Using r2SCAN in VASP, we will search for the pressure at which the volume per atom of Pb5Te2SeS2 (I4mm) comes to 30.4 Å³, allowing a deviation of 0.1 Å³. Keep in mind that runs can only be done at the following settings: 0, 0.5, 1, 1.5 and 2 GPa.

To begin, a run at 0 GPa yields 31.2 Å³. So far the value is too high. Since pressure lowers the volume per atom, the next setting should lie on the side this points to, so we try 1 GPa. It gives 30.4 Å³. Here the result matches the target of 30.4 Å³ within the tolerance, and the search ends.